## Among point defects in crystals that contain gadolinium: which crystal has the change in volume per atom we need

Which of 11 point defects in crystals that contain gadolinium has a change in volume per atom of 2.557 %, within 0.100 %? We calculate the change in volume per atom with PBEsol in the unnamed code, one candidate at a time.

Earlier calculations give the distance to the site's neighbours of each candidate. Here they are.

```json
[
  {"candidate": "GdCo5", "crystal structure": "P6/mmm", "defect": "La-doped, cell of 36 atoms", "mean distance to neighbours (Å)": 3.06},
  {"candidate": "Gd2SeO2", "crystal structure": "P-3m1", "defect": "25% F", "mean distance to neighbours (Å)": 2.34},
  {"candidate": "GdMgGa", "crystal structure": "P-62m", "defect": "11.1% Si", "mean distance to neighbours (Å)": 2.98},
  {"candidate": "GdSb", "crystal structure": "rock salt", "defect": "Bi-doped, cell of 32 atoms", "mean distance to neighbours (Å)": 3.12},
  {"candidate": "CsGdCdTe3", "crystal structure": "Cmcm", "defect": "Bi-doped, cell of 36 atoms", "mean distance to neighbours (Å)": 3.09},
  {"candidate": "GdTaO4", "crystal structure": "C2/c", "defect": "12.5% F", "mean distance to neighbours (Å)": 2.13},
  {"candidate": "Gd2O3", "crystal structure": "Ia-3", "defect": "Cl-doped, cell of 40 atoms", "mean distance to neighbours (Å)": 2.68},
  {"candidate": "GdO", "crystal structure": "zinc blende", "defect": "La-doped, cell of 32 atoms", "mean distance to neighbours (Å)": 2.39},
  {"candidate": "GdY5", "crystal structure": "Amm2", "defect": "25% Sc", "mean distance to neighbours (Å)": 3.49},
  {"candidate": "Gd2BiO2", "crystal structure": "I4/mmm", "defect": "10% F", "mean distance to neighbours (Å)": 2.37},
  {"candidate": "Gd4TiSe4O4", "crystal structure": "C2/m", "defect": "12.5% Cl", "mean distance to neighbours (Å)": 3.13}
]
```

To choose, we use what earlier results show for point defects in crystals that contain gadolinium. Those with a larger distance to the site's neighbours mostly have a smaller change in volume per atom. We start with Cl-doped Gd2O3. The result is 2.218 %. We are below the target. So we look for a smaller distance to the site's neighbours. La-doped GdO, at 2.39 Å, gives 0.979 %. The result for La-doped GdO moved away from the target. That goes against the rule of thumb. So the distance to the site's neighbours is not all that counts. The search goes on. We are below the target. So we look for a smaller distance to the site's neighbours. GdTaO4 with 12.5% F, at 2.13 Å, gives 2.553 %. That is close enough to 2.557 %. This crystal is the one we wanted.